Among 10 crystals that contain molybdenum, we look for a volume per atom of 16.17 Å³ within 0.20 Å³. Candidates are run one after another with SevenNet-0 in SevenNet. Each candidate's mean atomic mass is known beforehand and given below.

```
candidate  structure  mean atomic mass (u)
TiMoC2          R-3m                 41.96
WMoC2           Imm2                 75.95
W7Mo            C2/m                172.85
NbMoSiC         P3m1                 57.24
Al7Mo6          R-3m                 58.81
Mo2Si3Ge        Amm2                 58.13
TiNbRuMo       F-43m                 84.45
VMo2N3      P6_3/mmc                 47.48
TiNbMo2         Imm2                 83.17
Pd5Pt3Mo4         C2                125.10
```

Among crystals that contain molybdenum, a higher mean atomic mass has mostly gone with a larger volume per atom in earlier results, and the search uses this as a guide.

First up is WMoC2: 10.53 Å³.

The value lies below the target. Next is W7Mo, whose mean atomic mass of 172.85 u is higher, and it gives 16.19 Å³.

With this result, the crystal that was looked for is found after two runs.